Candidates among crystals that contain indium for a specified effective hole mass

Using WC in SIESTA 5.4.2, I calculate the effective hole mass of one candidate at a time, looking among 13 crystals that contain indium for a value of 0.413 mₑ within 0.100 mₑ. All calculations start from structures relaxed with PBEsol.

For each candidate, the minimum direct gap is already known from earlier calculations:

| candidate | structure | minimum direct gap (eV) |
|---|---|---|
| Al4GaInP6 | C222 | 1.46 |
| Y2GaInO6 | P-6m2 | 2.58 |
| LaIn2SbO6 | P-3m1 | 2.24 |
| YScInN3 | Imm2 | 1.45 |
| Sc3InN4 | R-3m | 1.61 |
| AlIn5P6 | P-4m2 | 1.00 |
| LaIn2PO6 | P-3m1 | 1.90 |
| Al3InO6 | Cm | 3.32 |
| MgAlInO4 | R3m | 2.75 |
| LaYIn2O6 | P3m1 | 1.58 |
| Sc5InN6 | P2/m | 0.43 |
| GaIn4P5 | R3m | 0.55 |
| TaNbIn2O8 | P2 | 3.47 |

I rely on a trend from earlier results for crystals that contain indium: those whose minimum direct gap is larger mostly have an effective hole mass that is larger. The search begins with LaIn2SbO6, with an effective hole mass of 1.605 mₑ. The result is above the target. Next is Sc3InN4, whose minimum direct gap is smaller at 1.61 eV. It gives 0.396 mₑ. This is the crystal I was looking for, so the search ends here.